For AlGaAsP (R3m), we look for the share of Ga replaced by In that gives a lattice parameter b of 4.07 Å, to within 0.01 Å. Each run is a revPBE+D3(BJ) calculation in VASP 6.6.1. We can carry out runs at 0, 33.3, 66.7 and 100 % and at no other settings.

Starting at 0 %, we find 3.91 Å. An extreme setting was used first, and it produced a value below what we want. The search can only go one way from there. The next run, with 66.7 %, gives 4.02 Å. The last two points, joined by a straight line, reach the target at about 97 %. At 100 %, the nearest setting, the result is 4.07 Å. The search is finished, since this value is close enough to 4.07 Å. It took three runs.